**Volume per atom of Al4SbAs3 (P-43m) as a function of share of Al replaced by Ga**

At what share of Al replaced by Ga does the volume per atom of Al4SbAs3 (P-43m) equal 24.30 Å³ to within 0.01 Å³? This is determined by r2SCAN calculations in VASP. Calculations are available only at the following settings: 0, 25, 50, 75 and 100 %.

Run 1: at 0 %, result 24.45 Å³. An extreme setting was used first and gave a value above the target. The search is thus confined to the settings on the opposite side, of which 25 % is taken next. It yields 24.40 Å³.

A straight line through the two most recent runs puts the target at roughly 75 %. The next run uses 75 %, the closest possible setting, and yields 24.29 Å³. The deviation from 24.30 Å³ is within the tolerance. The search is complete after three runs.